Here is how I searched 12 crystals of space group I-42m for a minimum direct gap of 2.86 eV, to within 0.20 eV. Each candidate was calculated separately with HSE06@PBE in GPAW 26.7.0. I should mention that the geometries were relaxed beforehand with PBE.

Here are the candidates with their mean atomic mass, which I had beforehand:

```
candidate  mean atomic mass (u)
Hf3SnO8                   65.18
BaSrZr2O6                 50.34
Zr3SnO8                   43.36
GaHgSe2                  107.06
BaZrAl2S6                 47.49
LuYAl2O6                  41.38
Zr3HfS8                   59.05
Na3NbO8                   24.16
KLaSn2O6                  51.14
Si7Sn                     39.41
NaLaPb2O6                 67.23
ZnBe3O4                   19.55
```

I chose with one rule in mind: for crystals of space group I-42m, earlier results show the mean atomic mass and the minimum direct gap mostly move in opposite directions, so a higher mean atomic mass points to a smaller minimum direct gap.

1. I began with GaHgSe2 and found a minimum direct gap of 1.17 eV.
2. That was too low. I tried NaLaPb2O6 next, with a mean atomic mass of 67.23 u, which is lower, and found 0.59 eV.
3. NaLaPb2O6 moved the result away from the target despite its mean atomic mass, which shows that mean atomic mass isn't the whole story. The search went on from there. As the last result was too low, the search moved to a lower mean atomic mass and took LuYAl2O6 (41.38 u), giving 5.67 eV.
4. Joining the last two results with a straight line, I expected the target at a mean atomic mass of roughly 55.68 u. So I took Zr3HfS8 (59.05 u) and got 2.23 eV.
5. Following a straight line through the last two results, the target lies at a mean atomic mass of about 55.81 u. The nearest crystal left is KLaSn2O6 (51.14 u), and its result was 2.91 eV.

That makes this the crystal I was after, matching 2.86 eV closely enough.